# Substitution energy across germanium-doped crystals that contain nitrogen: locating a wanted value

Among 8 germanium-doped crystals that contain nitrogen, we want one with a substitution energy of 1.885 eV, give or take 0.070 eV. The calculations use PET-OMat-S in UPET 0.3.1 and treat one candidate per run. The following table gives the change in volume per atom for each candidate, as obtained in earlier calculations.

```json
[
  {"candidate": "Si2N2O", "crystal structure": "Cmc2_1", "defect": "Ge-doped, cell of 30 atoms", "change in volume (%)": 1.3},
  {"candidate": "HfPN3", "crystal structure": "Amm2", "defect": "Ge-doped, cell of 30 atoms", "change in volume (%)": 2.0},
  {"candidate": "GaInN2", "crystal structure": "P-4m2", "defect": "Ge-doped, −2% biaxial strain in the (001) plane, cell of 32 atoms", "change in volume (%)": 0.1},
  {"candidate": "Mg2SiSnN4", "crystal structure": "I-4", "defect": "Ge-doped, cell of 32 atoms", "change in volume (%)": 1.3},
  {"candidate": "AlGa4B3N8", "crystal structure": "Pmm2", "defect": "Ge-doped, cell of 32 atoms", "change in volume (%)": -0.4},
  {"candidate": "In4PN3", "crystal structure": "P-43m", "defect": "Ge-doped, cell of 32 atoms", "change in volume (%)": 1.1},
  {"candidate": "Ga2InN3", "crystal structure": "P3m1", "defect": "Ge-doped, cell of 36 atoms", "change in volume (%)": 0.0},
  {"candidate": "ScAl2InN4", "crystal structure": "I-4", "defect": "Ge-doped, cell of 32 atoms", "change in volume (%)": -2.1}
]
```

Earlier results for germanium-doped crystals that contain nitrogen show that those with a larger change in volume per atom mostly have a higher substitution energy. This guides which candidate to try next.

1. First up is Ge-doped ScAl2InN4, with a result of 0.119 eV.
2. Since the value is too low, we pick Ge-doped GaInN2, whose change in volume per atom is larger at 0.1 %. The calculation gives 0.639 eV.
3. That is too low, so the next candidate has a larger change in volume per atom: Ge-doped HfPN3, with 2.0 %. It gives 1.918 eV.

Since this matches 1.885 eV within the tolerance, the search ends with this crystal.